Screening crystals that contain caesium for a target minimum direct gap

Which of these 10 crystals that contain caesium comes to a minimum direct gap of 2.362 eV within 0.090 eV? Candidates are taken one at a time, with r2SCAN calculations in VASP. From earlier work, the formation energy of each candidate is as follows.

```
candidate,formation energy (eV/atom)
Cs2TeCl6 (Fm-3m),-1.5240
Cs2YAgF6 (Fm-3m),-3.2419
CsInCl2 (Cmcm),-1.5443
CsRbIn2Cl6 (F-43m),-1.6807
CsPbIBr2 (P4/mmm),-1.4926
CsZnCl3 (cubic perovskite),-1.7108
Cs3PtF5 (P4/mbm),-2.4532
CsLaSn2O6 (P4/mmm),-2.3262
CsScPBr (R3m),-1.4709
CsGeF3 (R3c),-2.6361
```

As a guide: in earlier results for crystals that contain caesium, a higher formation energy usually came with a smaller minimum direct gap.

The calculation for CsScPBr, the first candidate, gives 2.122 eV. Below target, hence a candidate with a lower formation energy: CsRbIn2Cl6, with −1.6807 eV/atom, giving 2.303 eV. That matches the target of 2.362 eV. Search closed after two runs.